**Screening crystals of space group Cc for a wanted formation energy**

This search goes through 14 crystals of space group Cc to find one with a formation energy of -0.56 eV/atom, within 0.07 eV/atom. The formation energy is calculated for one candidate at a time, using PBE in CP2K. Here is the volume per atom of each candidate, taken from earlier calculations.

| candidate | volume per atom (Å³) |
|---|---|
| Au2SiS3 | 26.8 |
| Au2PbS3 | 35.0 |
| AlCuSeS | 20.5 |
| AlAuSeS | 23.9 |
| Zn4SnS6 | 22.6 |
| TiMoN2 | 10.0 |
| SnO2 | 23.3 |
| GeO2 | 16.8 |
| Au2SnS3 | 32.9 |
| LaPd3I2N2 | 24.5 |
| ZrSiN2O | 15.7 |
| AlGaInAs3 | 25.7 |
| SiO2 | 15.5 |
| Ga2CdO4 | 14.1 |

In earlier results for crystals of space group Cc, the crystals with a higher formation energy were mostly the ones with a larger volume per atom, so we use the volume per atom to guide the search. We start with TiMoN2, which gives -1.03 eV/atom. That is too low. The next candidate, Ga2CdO4, has a larger volume per atom (14.1 Å³) and gives -1.49 eV/atom. The result for Ga2CdO4 went the wrong way, so the volume per atom alone does not decide it. We continue with the search. To bring the value up, we choose a crystal with a larger volume per atom, namely Zn4SnS6 (22.6 Å³). The result is -0.54 eV/atom. The result falls inside the tolerance, so this crystal is the one we were after.